The task is to find, among 12 ruthenium-doped crystals, a crystal whose substitution energy is 3.259 eV within 0.300 eV. Calculations with PBEsol in the unnamed plane-wave code treat one candidate after another.

For each candidate, the distance to the site's neighbours is already known from previous calculations:

```
candidate  crystal structure                                                               defect  mean distance to neighbours (Å)
ZnS                   P6_3mc                                           Ru-doped, cell of 32 atoms                            2.301
Rh                       fcc                                           Ru-doped, cell of 27 atoms                            2.654
CoRh                 WC type                                           Ru-doped, cell of 36 atoms                            2.613
YTaO4                   P2/c                                           Ru-doped, cell of 24 atoms                            1.971
NbVAs2Cl2               P2/m                                           Ru-doped, cell of 24 atoms                            2.452
TaNbO5                  Amm2  Ru-doped, +2.4% biaxial strain in the (001) plane, cell of 28 atoms                            1.954
FeNi3             Cu3Au type                                           Ru-doped, cell of 32 atoms                            2.496
MnFe2Si              Heusler                                           Ru-doped, cell of 32 atoms                            2.455
LiLa2FeO6                R-3                                           Ru-doped, cell of 40 atoms                            1.931
MgTiTa2O8                 P2                                           Ru-doped, cell of 24 atoms                            1.950
Cu2ZnSnS4              I-42m                                           Ru-doped, cell of 40 atoms                            2.234
KNbO3                   Amm2                                           Ru-doped, cell of 40 atoms                            1.965
```

Earlier results for ruthenium-doped crystals show that those with a larger distance to the site's neighbours mostly have a lower substitution energy. This guides the choice among the candidates. Starting with Ru-doped TaNbO5, we obtain a substitution energy of 7.827 eV. The result is above the target. We turn to Ru-doped ZnS, whose distance to the site's neighbours is larger at 2.301 Å, and obtain 3.467 eV. This crystal is therefore the one sought, and the search ends after two runs.